The question here is which pressure gives Ba2CuAuAs2 (P-6m2) a density of 7.897 g/cm³, within 0.050 g/cm³. I calculated it with PET-OMat-S in UPET. I have 0, 2, 4, 6 and 8 GPa to choose from when setting up runs, and nothing in between.

Starting at 0 GPa, I get 6.978 g/cm³.

The result so far is too low. Since pressure raises the density, I moved to 4 GPa, which gives 7.464 g/cm³.

The linear estimate from the last two points is about 7.6 GPa. I ran the closest available setting, 8 GPa, and got 7.885 g/cm³.

The target of 7.897 g/cm³ is met within the tolerance, and the search stops.

All runs mentioned so far, in the order I made them:

<table>
<tr><th>pressure (GPa)</th><th>density (g/cm³)</th></tr>
<tr><td>0</td><td>6.978</td></tr>
<tr><td>4</td><td>7.464</td></tr>
<tr><td>8</td><td>7.885</td></tr>
</table>